Among 13 crystals that contain oxygen, one is sought whose median optical transition energy equals 7.9 eV within 0.2 eV. Each candidate is calculated in turn with PBEsol in VASP. For each candidate, the minimum direct gap has already been calculated. These values are given in the table that follows.

\begin{tabular}{lr}
\hline
candidate & minimum direct gap (eV) \\
\hline
Ba2TaBiO6 (C2/m) & 2.436 \\
Rb2KNb3O9 (P3m1) & 2.512 \\
KNbO3 (R3m) & 2.994 \\
LaAlO3 (cubic perovskite) & 3.525 \\
KO (P4\_2/mnm) & 1.807 \\
BaHfAs2O8 (P-3m1) & 3.803 \\
CaWO4 (I4\_1/a) & 3.995 \\
ScAgO2 (R-3m) & 2.692 \\
BaTa2Bi2O9 (I4/mmm) & 2.436 \\
La2AlGaO6 (R-3) & 4.350 \\
MgO (rock salt) & 4.650 \\
Mg4ZnSnO6 (P-3m1) & 1.072 \\
TaAlPb2O6 (P4/mmm) & 1.414 \\
\hline
\end{tabular}

Among crystals that contain oxygen, a larger minimum direct gap has mostly gone with a higher median optical transition energy in earlier results, and the search makes use of this. Starting with Ba2TaBiO6, the search obtains a median optical transition energy of 6.3 eV. The value falls short of the target. The next choice is KNbO3, which has a larger minimum direct gap of 2.994 eV, and the calculation gives 5.4 eV. Contrary to the rule of thumb, KNbO3 gives a value further from the target. This shows that the minimum direct gap does not decide the outcome alone, and the search goes on. Because the last result is too low, the search moves to a crystal with a larger minimum direct gap, namely La2AlGaO6 (4.350 eV). The result is 8.6 eV. Drawing a straight line through the two most recent results points to a minimum direct gap near 4.053 eV. Among the crystals left, CaWO4, at 3.995 eV, is nearest, and its result is 8.0 eV. That result is within the tolerance, so this is the crystal that was sought.